### The mean nearest-neighbour distance across crystals of space group F-43m that contain tin: locating a target value

The target is a mean nearest-neighbour distance of 2.96 Å ± 0.01 Å. Among 13 crystals of space group F-43m that contain tin, candidates are calculated one by one using PBE (GPAW 26.7.0). The mean atomic mass of each candidate is known beforehand and listed below.

| candidate | mean atomic mass (u) |
|---|---|
| MnNiGeSn | 76 |
| BaSrZrSnO6 | 53 |
| MnInNiSn | 87 |
| InAu2Sn | 157 |
| Ni2CuSn | 75 |
| MgAu4Sn | 155 |
| Ni2AuSn | 108 |
| Li2AgSn | 60 |
| NiCu2Sn | 76 |
| MnAlCoSn | 65 |
| MgCu4Sn | 66 |
| MnAlNiSn | 65 |
| MnGaNiSn | 76 |

Earlier results for crystals of space group F-43m that contain tin show that a higher mean atomic mass mostly accompanies a larger mean nearest-neighbour distance. This trend guides the choice of candidates.

For BaSrZrSnO6, the first candidate, the calculated mean nearest-neighbour distance is 2.25 Å. The last value lies below the target. Moving to a higher mean atomic mass, InAu2Sn (157 u) is calculated, and 3.07 Å is obtained. Linear estimate: mean atomic mass of about 143 u. Among the remaining candidates, MgAu4Sn (155 u) is nearest and yields 2.95 Å. The crystal therefore matches the target of 2.96 Å within tolerance, after three runs.